Among 10 crystals that contain molybdenum, the workflow searches for one with a maximum zone-centre phonon frequency without LO shift of 282.0 cm⁻¹ within 7.0 cm⁻¹. The maximum zone-centre phonon frequency without LO shift is obtained from rev-vdW-DF2 calculations in CP2K 2026.2, one candidate at a time. The table below lists the mean nearest-neighbour distance of each candidate, taken from earlier calculations.

| candidate | mean nearest-neighbour distance (Å) |
|---|---|
| NbMoS4 (Cm) | 2.44 |
| MoAs (I4_1md) | 2.57 |
| WMoS4 (P-6m2) | 2.41 |
| TaW2Mo (F-43m) | 2.76 |
| MoSeS (P-3m1) | 2.47 |
| W3MoTe8 (Imm2) | 2.76 |
| PtMoS4 (C2/m) | 2.42 |
| TaMoSe4 (P-6m2) | 2.58 |
| WMoTe3S (P3m1) | 2.65 |
| ReMoS4 (P-6m2) | 2.41 |

In earlier results for crystals that contain molybdenum, the maximum zone-centre phonon frequency without LO shift mostly falls as the mean nearest-neighbour distance rises, so that a larger mean nearest-neighbour distance goes with a lower maximum zone-centre phonon frequency without LO shift. The candidates are chosen accordingly.

For the first candidate, PtMoS4, the calculation gives 354.2 cm⁻¹. Because the value is too high, the search turns to MoAs, which has a larger mean nearest-neighbour distance (2.57 Å). The calculation gives 278.9 cm⁻¹. That meets the target of 282.0 cm⁻¹ within the tolerance, and the search stops after two runs.